At what pressure does the lattice parameter c of Si4SnC5 (P3m1) equal 13.04 Å to within 0.01 Å? This is determined by PET-OMAD-S calculations in UPET 0.3.1. The set of permitted settings is restricted to 0, 1.5, 3 and 6 GPa.

The search begins at 0 GPa, where the value obtained is 13.07 Å. Present result: too high. Relevant relation: pressure usually shortens the lattice parameters. Next setting: 3 GPa. Result at 3 GPa: 13.01 Å. Assuming a straight line through the last two results, the target lies near 1.5 GPa. The run is made at the closest available setting, 1.5 GPa, and gives 13.04 Å. The result lies within the tolerance, so the search ends here.